Finding a chosen longitudinal speed of sound among crystals of space group Amm2 that contain arsenic

The target is a longitudinal speed of sound of 3.72 km/s, within 0.10 km/s. There are 10 crystals of space group Amm2 that contain arsenic to choose from. Candidates are calculated one by one, using PET-OMat-S in UPET. The mean nearest-neighbour distance of every candidate is known from earlier calculations. Here they are.

| candidate | mean nearest-neighbour distance (Å) |
|---|---|
| Al4AsP3 | 2.3959 |
| In4SbAs3 | 2.7041 |
| Na4Au2SbAs | 2.8358 |
| Ga4SbAs3 | 2.5144 |
| Al2Ga2AsP3 | 2.3946 |
| Al3GaSb2As2 | 2.5588 |
| Al3GaSb3As | 2.6017 |
| Al4SbAs3 | 2.5101 |
| Ga3InSb3As | 2.6171 |
| Mg6SnAs | 2.9230 |

For crystals of space group Amm2 that contain arsenic, earlier results link two properties. When the mean nearest-neighbour distance is larger, the longitudinal speed of sound is mostly lower. The search follows this trend.

The first candidate is Ga4SbAs3. Its longitudinal speed of sound comes out at 4.41 km/s. The value is too high. The next crystal, Al3GaSb3As, has a larger mean nearest-neighbour distance: 2.6017 Å. It gives 4.59 km/s. The result for Al3GaSb3As moved away from the target. This goes against the rule of thumb. So the mean nearest-neighbour distance is not all that counts. The search goes on. Being above the target, the result calls for a larger mean nearest-neighbour distance. The next candidate, In4SbAs3 at 2.7041 Å, gives 3.73 km/s. This is the crystal we were looking for.